Controlling the volume per atom of InAg (P3m1) through the biaxial strain in the (0001) plane

The question addressed here was at which biaxial strain in the (0001) plane the volume per atom of InAg (P3m1) would equal 21.490 Å³ to within 0.030 Å³. It was answered with r2SCAN calculations in VASP 6.6.1. The grid of settings comprised 0, +0.8, +1.6 and +2.4 % only.

The search began at 0 %, where the value was 20.952 Å³.

The run so far had given a value that was too low. The next setting, +0.8 %, was taken on the side indicated because stretching a crystal usually gives it more volume. It yielded 21.120 Å³.

According to a linear estimate based on the last two runs, the target lay at about +2.56 %. The next run was therefore made at +2.4 %, giving 21.492 Å³.

The value was within the tolerance, and the search was complete after three runs.